Our target is an ionisation energy of 7.82 eV, within 0.10 eV, among 11 films with (11-20) faces that contain oxygen. Candidates are calculated one at a time with r2SCAN+D3(BJ)-ATM in the unnamed code.

Each candidate's band gap is already available from earlier calculations, and we list these values here.

| candidate | crystal structure | film | band gap (eV) |
|---|---|---|---|
| KSrCO3F(11-20) | P-6m2 | 13.1 Å | 4.295 |
| RbBrO3(11-20) | R3m | 12.3 Å | 4.548 |
| LaAlO3(11-20) | R-3c | 10.7 Å | 4.259 |
| LaYO3(11-20) | P-3m1 | 5.6 Å | 2.817 |
| AlGaCu2O4(11-20) | P-3m1 | 4.4 Å | 1.130 |
| MgSnO3(11-20) | R-3 | 8.0 Å | 1.971 |
| KBrO3(11-20) | R3m | 17.8 Å | 4.311 |
| Sc6TeO12(11-20) | R-3 | 9.2 Å | 3.803 |
| MgZnO2(11-20) | R-3m | 7.5 Å | 1.242 |
| CuScO2(11-20) | R-3m | 6.4 Å | 2.522 |
| SrTa2O6(11-20) | P-31m | 7.9 Å | 4.726 |

For films with (11-20) faces that contain oxygen, earlier results indicate that the ionisation energy is mostly higher where the band gap is larger. We rely on this when choosing candidates. For Sc6TeO12(11-20), the first candidate, we obtain 5.46 eV. Being below the target, this calls for a candidate with a larger band gap. SrTa2O6(11-20), at 4.726 eV, gives 7.84 eV. This is within the tolerance of the target value, so this crystal is the one we were looking for, found after two runs.